Which of 10 crystals that contain titanium has a volume per atom of 9.7 Å³, within 0.6 Å³? Calculations in SIESTA with vdW-DF-cx answer this, one candidate after another.

We know the mean atomic mass of each candidate in advance. The table shows these values.

| candidate | structure | mean atomic mass (u) |
|---|---|---|
| TiPbSO2 | P4/mmm | 64 |
| TiSi2 | fluorite | 35 |
| Ba3ZrTi2O9 | Cmmm | 50 |
| TiS3 | P2_1/m | 36 |
| ZrHfTi2O8 | P2 | 41 |
| Hf3TiO8 | I-42m | 59 |
| TiGeO3 | cubic perovskite | 34 |
| TiMnIr2Br12 | C2 | 90 |
| TiBr3Cl | P2 | 65 |
| TiN | rock salt | 31 |

We use a rule from earlier results for crystals that contain titanium. In these crystals, the volume per atom mostly rises with the mean atomic mass. So a higher mean atomic mass points to a larger volume per atom. We start with TiSi2. The calculation gives 17.6 Å³. The result is too high. The search moves to a lower mean atomic mass. The next candidate is TiN, at 31 u. It yields 9.4 Å³. This crystal meets the target within the tolerance. No further candidates are needed.